Which of 11 crystals of space group P-3m1 has a mean nearest-neighbour distance of 2.8412 Å, within 0.0300 Å? The mean nearest-neighbour distance is calculated with PET-OMat-S in UPET 0.3.1, one candidate at a time.

The table gives the known mean atomic mass for every candidate.

| candidate | mean atomic mass (u) |
|---|---|
| AgPtSn2 | 135.1 |
| HfTi2N3 | 52.7 |
| AlGa2N3 | 34.7 |
| LiIrS2 | 65.8 |
| Ta2Nb | 151.6 |
| CoAuAs2 | 101.4 |
| VMoN2 | 43.7 |
| Hf3Fe6Sn2C | 93.3 |
| TaV | 115.9 |
| Ta2NbP3 | 91.3 |
| ZnNiGe2 | 67.3 |

Guide for crystals of space group P-3m1, from earlier results: a higher mean atomic mass mostly comes with a larger mean nearest-neighbour distance. CoAuAs2 is run first and yields 2.4825 Å. Too low. Next comes Ta2Nb, with a higher mean atomic mass of 151.6 u, giving 2.8447 Å. This is the crystal that was sought, and the search ends.